The aim here is to find the share of Li replaced by Mg at which LiAlO2 (P4_12_12) has a maximum gap near the Fermi level of 4.63 eV, give or take 0.04 eV, using calculations with PBEsol in the unnamed plane-wave code. The calculations can only be run at a fixed set of settings, however: 0, 6.25, 12.5 and 25 %.

Starting at 25 %, we obtain 3.85 eV. The search began at an extreme setting, and the result came out too low. That leaves settings on one side only. Trying 12.5 % next gives 4.19 eV. Since the last step helped but did not reach the target, the following run is further along, at 6.25 %, with a result of 4.38 eV. The direction was right but the step too short, so the next run goes further, to 0 %, and yields 4.63 eV. This falls within the tolerance of the target, and the search ends after four runs.

The table below lists every calculation described above, in the order in which it was carried out.

```
share replaced (%)	max. gap near the Fermi level (eV)
25	3.85
12.5	4.19
6.25	4.38
0	4.63
```